### Which strain along [111] under uniaxial stress gives MgO (rock salt) the wanted minimum direct gap

The aim was to find the strain along [111] under uniaxial stress at which the minimum direct gap of MgO (rock salt) reached 5.699 eV, within 0.010 eV. Calculations with r2SCAN in VASP were used. Runs were possible only at 0, +0.5, +1 and +1.5 %.

Run 1 was made at +1.5 % and gave 5.569 eV. An initial value below the target, obtained at the limit of the range, left settings on only one side to try. Next was +1 %: 5.623 eV.

A linear estimate from the last two runs put the target near +0.30 %. The run at +0.5 %, the closest setting available, gave 5.677 eV. The result moved toward the target but fell short. A run further on, at 0 %, gave 5.729 eV. Results for the neighbouring settings 0 % and +0.5 % fell on either side of 5.699 eV, both outside the tolerance, so no setting was found. Interpolating linearly gave about +0.29 %. The closest run was +0.5 %, with 5.677 eV.